**Finding a crystal with a given density of states near the Fermi level among crystals of the NiAs type**

Here it is shown how one of 9 crystals of the NiAs type can be found with a density of states near the Fermi level within 0.010 states/eV per atom of 0.605 states/eV per atom. Each calculation is made with LDA in VASP and covers a single candidate. The crystal structures used here had been relaxed beforehand with a different method, PBE. Each candidate has a known mean atomic mass, and these values are listed in the following table.

```
candidate,mean atomic mass (u)
GaSn,94.2
GaSe,74.3
TaN,97.5
PtPb,201.1
CuSe,71.3
HfN,96.2
FeO,35.9
ZrN,52.6
NiAs,66.8
```

From earlier results it is known that, for crystals of the NiAs type, the density of states near the Fermi level is mostly lower when the mean atomic mass is higher. This rule, which is limited to crystals of the NiAs type, is followed here. The first candidate is GaSn, for which a density of states near the Fermi level of 0.486 states/eV per atom is obtained. This result is too low, so a crystal with a lower mean atomic mass is chosen next: NiAs, whose mean atomic mass is 66.8 u. It gives 0.600 states/eV per atom. Since the result is close enough to the target, 0.605 states/eV per atom, this crystal is taken as the answer.